A search over thickness of a film with (110) faces for the wanted electron affinity of GaP (zinc blende)

Which thickness of a film with (110) faces brings the electron affinity of GaP (zinc blende) to 3.74 eV? We accept anything within 0.02 eV. To find out, we run PBE+D4 in CP2K. Before these calculations, the crystal structures had been relaxed. The method for that was PBEsol. The catch is that runs exist for 3.8, 7.7, 11.5 and 15.4 Å and for nothing in between.

At 11.5 Å, the first run gives 4.16 eV.

That is too high. One run does not tell us which way to go, so we try 3.8 Å. It gives 3.73 eV. That result falls inside the tolerance. The search ends here, with two runs in total.